The aim is to find the biaxial strain in the (110) plane at which Ta (bcc) has a density of 16.38 g/cm³, to within 0.03 g/cm³. The runs use r2SCAN in VASP 6.6.1. Keep in mind that runs are restricted to 0, +1.5, +3 and +4.5 %.

The search begins at 0 %, with a result of 16.60 g/cm³. So far the result is too high. We know that stretching a crystal usually lowers its density. That points to +1.5 %, which gives 16.38 g/cm³. This meets the target, and we stop.